## Strain along [0001] under uniaxial stress and the volume per atom of Cs4SnPI3 (P-6m2)

Calculations with PBE+D3 in CP2K 2026.2 are used to identify the strain along [0001] under uniaxial stress that brings the volume per atom of Cs4SnPI3 (P-6m2) to 59.15 Å³, within 0.02 Å³. For this purpose, computations are limited to the values 0, +0.5, +1 and +1.5 %.

The search begins at 0 %, where the result is 59.01 Å³.

It is known that stretching a crystal usually gives it more volume. As the value at this stage is too low, the search proceeds to +0.5 %, which gives 59.16 Å³.

This value lies within the tolerance, and the search concludes.

Interpolation between the runs places the exact value of 59.15 Å³ at about +0.467 %.